Which of 11 films that contain aluminium has an ionisation energy of 5.478 eV, within 0.070 eV? We calculated the ionisation energy with PBEsol in ABINIT 10.8.3, one candidate at a time. Earlier calculations provide the band gap for all candidates. The table lists them.

```
candidate,crystal structure,film,band gap (eV)
Al2AsP(11-20),R3m,9.9 Å,0.769
Al6SbAsP4(010),Cm,17.9 Å,0.513
AlP(11-20),wurtzite,5.8 Å,1.231
Al3GaO6(0001),–,"9 Å, Ga at the surface",3.921
Al5GaSeC3S2(10-10),–,"10 Å, Ga at the surface",1.435
Al2O3(0001),R-3c,8.7 Å,4.861
GaAlN2(11-20),P3m1,9.4 Å,2.344
AlGa2AsP2(010),Cm,7.8 Å,1.090
AlPO4(100),I-4,7.6 Å,3.739
AlSb(11-20),wurtzite,10.9 Å,1.067
AlBP2(11-20),R3m,8.8 Å,0.391
```

We guided the choice by a trend seen in earlier results for films that contain aluminium. Those with a larger band gap mostly show a higher ionisation energy. The first calculation, for Al2O3(0001), gives 6.679 eV. The value is too high. The next candidate, AlPO4(100), has a smaller band gap of 3.739 eV and gives 8.471 eV. AlPO4(100) does not follow the rule of thumb, since its result lies further from the target. The band gap is not the only factor. To lower the result, we chose AlBP2(11-20), whose band gap is smaller (0.391 eV). This gives 5.107 eV. A straight line through the last two results puts the target at a band gap of about 0.760 eV. Of the remaining candidates, Al2AsP(11-20) comes nearest (0.769 eV). It gives 5.502 eV. The result lies within the tolerance. This crystal is the one sought for a target of 5.478 eV, found after four runs.